The aim is to find, among 9 films that contain calcium, one whose electron affinity is 1.3 eV to within 0.1 eV. Each candidate is calculated in turn with PBE0@PBE, using GPAW 26.7.0. The crystal structures used here had been relaxed beforehand with r2SCAN.

From earlier calculations, the band gap is already known for every candidate:

```
candidate       crystal structure    film  band gap (eV)
Ca2PI(11-20)                 R-3m  17.2 Å           3.01
CaSO4(100)                   Cmcm   3.5 Å           7.60
CaCd2C3N6(010)               C2/m  16.0 Å           4.42
CaC2(010)                    C2/c   6.1 Å           4.09
CaSe(110)               rock salt  12.5 Å           3.67
CaGaGeH(11-20)               P3m1   6.2 Å           1.41
CsCaBr3(10-10)           P6_3/mmc  13.4 Å           6.58
CaCN2(11-20)                 R-3m   3.7 Å           5.30
CaCd2P2(11-20)              P-3m1   6.5 Å           1.75
```

Among films that contain calcium, a larger band gap has mostly gone with a smaller electron affinity in earlier results. We use that to guide the choice.

1. First up is CaGaGeH(11-20), with an electron affinity of 3.2 eV.
2. The result is too high, so the next band gap should be larger. CaCN2(11-20) has 5.30 eV. It gives 1.2 eV.

So this is the one, and no further candidates need checking.